### LaB6 (Pm-3m): setting the mean nearest-neighbour distance with the strain along [001] under uniaxial stress

At what strain along [001] under uniaxial stress does the mean nearest-neighbour distance of LaB6 (Pm-3m) come to 1.853 Å, within 0.001 Å? Calculations with r2SCAN in GPAW 26.7.0 answer this. The available settings are limited to -1.5, -0.75, 0, +0.75 and +1.5 %.

At +0.75 %, the first calculation yields 1.863 Å. Our current value is too high, and stretching a crystal usually moves its atoms apart. The search therefore moves to 0 %, which gives 1.859 Å. The step was in the right direction, so we keep going and run at −0.75 %. The result is 1.853 Å. This is close enough to the target, and no further runs are needed.